### Finding a chosen surface energy among films that contain indium

Question: which of 10 films that contain indium has a surface energy of 0.4 J/m², within 0.1 J/m²? The surface energy is calculated for one candidate at a time, with r2SCAN in the unnamed plane-wave code.

Each candidate already has a calculated mean nearest-neighbour distance. These are:

```
candidate         crystal structure    film  mean nearest-neighbour distance (Å)
InB3Sb2P2(11-20)                R3m   5.6 Å                                2.114
Sc2InN3(010)                   Immm   6.9 Å                                2.230
ScInN2(010)                    C2/m   4.8 Å                                2.183
Sc3GaIn2N6(100)                C2/m   4.8 Å                                2.122
In2CS(11-20)                    R3m   7.7 Å                                2.242
InNiPdSb(100)                Pmn2_1   5.5 Å                                2.538
InAs(110)                 rock salt  16.0 Å                                2.775
GaIn4P5(11-20)                  R3m   8.2 Å                                2.472
AlIn6(100)                     C2/m  17.5 Å                                3.097
AlGaIn4As6(010)                  Cm   6.3 Å                                2.540
```

Among films that contain indium, a larger mean nearest-neighbour distance mostly goes with a lower surface energy, according to earlier results. The choice follows this. Beginning with InAs(110) gives 0.6 J/m². Since the value is too high, a crystal with a larger mean nearest-neighbour distance is chosen next. This is AlIn6(100), with 3.097 Å, and it gives 0.4 J/m². Close enough to 0.4 J/m², so this crystal is the answer. Stopped after two runs.